The pressure at which NaBr (rock salt) attains a density of 3.486 g/cm³, within 0.010 g/cm³, is sought through calculations with PET-OMAD-S in UPET. The runs are restricted to 0, 0.5, 1, 1.5 and 2 GPa.

The search starts at 1 GPa, with 3.415 g/cm³. The value so far is too low. Since pressure raises the density, the next run uses 1.5 GPa, which gives 3.481 g/cm³. This meets the target within the tolerance and concludes the search.